Our task concerns SiGe3 (Cm). We look for the biaxial strain in the (001) plane at which its volume per atom is 21.0 Å³, within 0.1 Å³. The calculations use Tersoff and run in LAMMPS 22 Jul 2025. Keep in mind that only a few settings are available. They are -3, -1.5, 0, +1.5 and +3 %.

First we try +1.5 %. We obtain 22.4 Å³. The current value is too high. Here the physics helps, since stretching a crystal usually gives it more volume. The next setting is therefore −1.5 %. It gives 21.5 Å³. From the last two runs, a linear estimate gives about −3.2 %. The nearest available setting is −3 %. It yields 21.0 Å³. This value lies within the tolerance. The search ends after three runs.